Calculations with GFN1-xTB in tblite are used to locate the biaxial strain in the (0001) plane at which the volume per atom of BN (P6_3/mmc) reaches 8.874 Å³ to within 0.020 Å³. Runs are limited to -3, -2, -1 and 0 %, and no intermediate settings are available.

We begin at 0 %, which gives 9.190 Å³. Physically, stretching a crystal usually gives it more volume. As the value so far is too high, the next run was made with -1 %, which yields 9.028 Å³. The last two results define a straight line that meets the target at about -2.0 %. At -2 %, the nearest setting available, the value is 8.870 Å³. This lies within the tolerance, and the search is complete after three runs in total.